## Finding the pressure that gives MgZnO2 (P-4m2) a chosen minimum direct gap

HSEsol calculations in the unnamed code are used to find the pressure at which the minimum direct gap of MgZnO2 (P-4m2) equals 3.848 eV to within 0.020 eV. Before these calculations, all structures were relaxed with a different method, PBEsol. Runs are available at 0, 5, 10 and 15 GPa and at no other settings.

Starting at 0 GPa, we get a result of 3.581 eV. With the starting setting at the edge of what is available and its result below the target, the search can only proceed in one direction. It moves to 5 GPa, where the calculation returns 3.718 eV. The linear estimate from the last two runs is about 9.7 GPa. The nearest setting we can use is 10 GPa, and it gives 3.845 eV. That is within the tolerance, and the search stops here, after three runs in total.